At what biaxial strain in the (110) plane does the volume per atom of TaIrGe (half-Heusler) come to 17.015 Å³, within 0.040 Å³? Calculations with SCAN+rVV10 in VASP answer this. The computed data cover only the settings -2, -1, 0, +1 and +2 %.

A first calculation at 0 % yields 17.318 Å³. The result is too high, and because stretching a crystal usually gives it more volume, the correction points toward −2 %. The run there gives 16.918 Å³. As −2 % and 0 % bracket the target, the intermediate setting −1 % is chosen, with 17.126 Å³. The target of 17.015 Å³ falls between the results of the neighbouring settings −2 % and −1 %, and the search ends without a setting that meets it. Linear interpolation suggests about −1.5 %. Of the two, −2 % is closer, with 16.918 Å³.